The target is a mean nearest-neighbour distance of 2.4306 Å for MnAlCoNi (P4mm), within 0.0010 Å. I varied the shear strain between [110] and [001] and calculated each setting with PBEsol in VASP 6.6.1. The settings available to me are 0, +0.75, +1.5 and +2.25 %, and nothing in between.

I started at 0 %. That gives 2.4561 Å.

My first run sat at the very end of the available settings. Its value came out too high. So the search can only move in one direction. I ran +1.5 % next. The result is 2.4392 Å.

A linear estimate through the last two runs points to about +2.26 %. +2.25 % is the nearest setting available, and it gives 2.4307 Å.

This one is within the tolerance. The search is finished.